Calculations with Stillinger-Weber in LAMMPS 22 Jul 2025 were used to find the share of S replaced by Se giving CdS (zinc blende) a volume per atom of 27.691 Å³, within 0.100 Å³. The set of settings was fixed in advance at 0, 25, 50, 75 and 100 %, so runs could be made at these values only.

A first run at 25 % gave 25.526 Å³. The value was too low. With only one run, the direction was unknown, so a second run followed at 0 %, giving 24.833 Å³. The step had led away from the target, and a run on the other side at 75 % gave 26.954 Å³. Still short of the target after a step in the right direction, the search continued to 100 %. It gave 27.681 Å³. With this the target was reached within the tolerance. The search took four runs in total.